### Search among point defects in crystals that contain selenium for a given change in volume per atom

Target: a change in volume per atom of 2.3 % within 0.2 %, among 12 point defects in crystals that contain selenium. Each candidate is calculated in turn with PBE+D3(BJ) in GPAW. Each candidate's distance to the site's neighbours is already known from earlier calculations:

| candidate | crystal structure | defect | mean distance to neighbours (Å) |
|---|---|---|---|
| GaSe | P6_3/mmc | 6.25% Bi, −0.8% biaxial strain in the (0001) plane | 2.75 |
| Ga4TeSe3 | P3m1 | Cl-doped, cell of 32 atoms | 2.59 |
| NbWSe2S2 | Pmm2 | 12.5% Cl | 2.49 |
| Sn2SeS3 | P3m1 | Bi-doped, cell of 24 atoms | 3.07 |
| PtSe2 | CdI2 type | Bi-doped, cell of 27 atoms | 2.71 |
| NbMoSe4 | P-3m1 | 25% Ta | 2.58 |
| Mo2TeSe2S | P3m1 | I-doped, cell of 24 atoms | 2.74 |
| Ta2Se | P4/nmm | Br-doped, cell of 24 atoms | 3.00 |
| Hf2Se3S | P-3m1 | As-doped, cell of 36 atoms | 2.65 |
| TiPtSe4 | P-3m1 | Ta-doped, cell of 24 atoms | 2.60 |
| SiSe2 | Ibam | Fe-doped, cell of 36 atoms | 2.34 |
| VMoSe3S | P3m1 | 8.33% P, −1% biaxial strain in the (0001) plane | 2.40 |

Earlier results for point defects in crystals that contain selenium show that a larger distance to the site's neighbours mostly goes with a larger change in volume per atom. This guides the choice of candidates.

1. Starting with As-doped Hf2Se3S: change in volume per atom -0.8 %.
2. Since the result falls short, the next pick has a larger distance to the site's neighbours: Br-doped Ta2Se at 3.00 Å, yielding 3.4 %.
3. The value is above the target, so the next candidate has a smaller distance to the site's neighbours. This is GaSe with 6.25% Bi (2.75 Å), which gives 2.3 %.

This crystal is the one looked for, and the search ends here.